For ZrSeS (single layer), the aim is a band gap of 0.56 eV within 0.02 eV, reached by varying the biaxial strain in its plane. The runs use PBEsol in VASP 6.6.1. Calculations are available only at the settings -1.6, -0.8, 0, +0.8 and +1.6 %.

At -1.6 %, the initial run gives 0.35 eV. The value from the first run, made at the end of the available range, is too low. The search accordingly moves to the settings that remain on one side, beginning with 0 %, which gives 0.57 eV. This value lies within the tolerance of the target, so the search stops here. Interpolation between the runs places a value of exactly 0.56 eV at about -0.073 %.